Solution: choosing among crystals that contain indium by band gap

Here the candidates are 14 crystals that contain indium, and the target is a band gap of 1.882 eV within 0.100 eV. We compute it with r2SCAN in VASP for one crystal at a time. Before the calculations, all structures were relaxed with a different method, PBEsol. The mean atomic mass is already known for every candidate and is listed below.

```
candidate          structure  mean atomic mass (u)
Ti3InO6                   R3                    35
Al7InSb2As2P4             Cm                    51
LiTbIn          half-Heusler                    94
Ca2YInSe5             Cmc2_1                    75
Al5InN6                 P3m1                    28
AlGaIn2Sb2As2           Pmm2                    90
AlGa2InBiSbAs2            Pm                    95
Al4GaIn3O12               R3                    36
Al2InAs3                P3m1                    66
AlInCu2O4               P2/m                    42
ScInCo6N2             P4/mmm                    54
AlIn5N6                 P3m1                    57
Ga2In4Sb2AsP3             Cm                    84
Sc5Al2InN8             I-4m2                    32
```

Among crystals that contain indium, a higher mean atomic mass has so far mostly gone with a smaller band gap. This guides the choice of the next candidate.

The first candidate is AlGaIn2Sb2As2, and its band gap comes out as 0.240 eV. As the value falls short of the target, the next candidate is chosen with a lower mean atomic mass. This is ScInCo6N2 (54 u), which yields 0.000 eV. Against the expected trend, ScInCo6N2 takes us further from the target. The mean atomic mass alone does not decide the outcome, and we go on. With the value too low, the next choice is Al5InN6, which has a lower mean atomic mass of 28 u and gives 1.867 eV. So this is the crystal we were looking for.